Among 8 crystals of space group P4/nmm, I looked for one with a maximum zone-centre phonon frequency without LO shift of 112.67 cm⁻¹ to within 20.00 cm⁻¹, running SevenNet-0 in SevenNet on one candidate after the other.

For each candidate, the bulk modulus from earlier calculations is as follows.

```
candidate  bulk modulus (GPa)
NbWC                      273
ThSbS                      87
ThCo2Ge2                  140
ThSbSe                     72
ThSbTe                     64
TaNbN                     168
WO3                       191
YScN2                     181
```

In earlier results for crystals of space group P4/nmm, the bulk modulus and the maximum zone-centre phonon frequency without LO shift mostly rise together. A higher bulk modulus therefore points to a higher maximum zone-centre phonon frequency without LO shift, and that guides the choice.

First up is WO3. Its maximum zone-centre phonon frequency without LO shift comes out at 954.65 cm⁻¹.

That is too high, so the next pick has a lower bulk modulus: ThSbTe, with 64 GPa. It gives 122.35 cm⁻¹.

With this result inside the tolerance, the search is complete after two runs.